## Picking a crystal from crystals of space group Pm that contain silicon by its transverse speed of sound

This page records a search among 8 crystals of space group Pm that contain silicon for a transverse speed of sound of 4.75 km/s (tolerance 0.10 km/s). Calculations were done one by one with PET-MAD-S 1.6 in UPET.

This table gives the mean atomic mass of each candidate, known before the search.

```
candidate,mean atomic mass (u)
Zr3NbSi2Ge2,71.0
Pt4SiSn3,145.6
Ti3NbSi4,43.6
SiGe18Pb,77.1
K6Au2Si3Ge5,67.2
Ti3VSi4,38.4
ZrTiSiGe,60.0
Ti3TaSi4,54.6
```

For crystals of space group Pm that contain silicon, earlier results point to a pattern: a higher mean atomic mass usually comes with a lower transverse speed of sound. That is what I went by here.

1. I started with ZrTiSiGe, which gives 3.68 km/s.
2. To bring the value up I chose Ti3VSi4, with a lower mean atomic mass (38.4 u). It gives 4.77 km/s.

This crystal is the match, and the search is finished after two runs.